Locating a crystal with a specified ionisation energy among films that contain phosphorus

Among 14 films that contain phosphorus, a crystal with an ionisation energy of 2.60 eV, within 0.10 eV, was sought. Candidates were calculated one after another with PBEsol in GPAW.

Earlier calculations had provided the band gap for every candidate. These values are given in the following table.

```
candidate         crystal structure   film  band gap (eV)
SrCaPBr(110)                 P4/mmm  9.2 Å          0.546
Al2PN(11-20)                   P3m1  3.5 Å          2.584
AlGa5P6(010)                     Cm  5.8 Å          0.336
Li4PH(001)                   I4_1/a  6.0 Å          1.513
Hg2PBr(11-20)                   R3m  6.4 Å          1.683
AlIn2P3(100)                  I-4m2  4.1 Å          1.736
In5P3N2(100)                   Imm2  5.8 Å          0.639
AlIn4As3P2(100)                  C2  9.4 Å          0.913
Ca4SbPO(100)                   I4mm  9.1 Å          0.305
Al5AsP4(100)                   Imm2  3.9 Å          2.142
TaPO5(100)                   P4/nmm  9.7 Å          2.489
Al2In3As2P3(010)                 Cm  8.2 Å          1.214
ZnSnP2(110)                   I-42d  7.9 Å          0.627
SrZn2P2(11-20)                P-3m1  6.1 Å          0.788
```

In selecting candidates, I relied on the trend found earlier for films that contain phosphorus: those with a larger band gap mostly showed a higher ionisation energy.

1. The calculation for In5P3N2(100), the first candidate, gave 5.06 eV.
2. The result was too high. A candidate with a smaller band gap was therefore chosen, Ca4SbPO(100) at 0.305 eV, and it gave 2.64 eV.

This crystal met the target within the tolerance, which concluded the search after two runs.